To determine the biaxial strain in the (001) plane at which Sr2ZrSnO6 (I4/m) attains a volume per atom of 13.809 Å³, within 0.020 Å³, a series of PBEsol calculations was carried out in VASP 6.6.1. Only the settings -0.75, 0, +0.75 and +1.5 % can be examined, as the runs are restricted to these values.

A first run at 0 % produces 13.509 Å³. It is known that stretching a crystal usually gives it more volume. As the result so far was too low, the search continued with +1.5 %, yielding 13.798 Å³. This is close enough to the target of 13.809 Å³, and the search ended after two runs.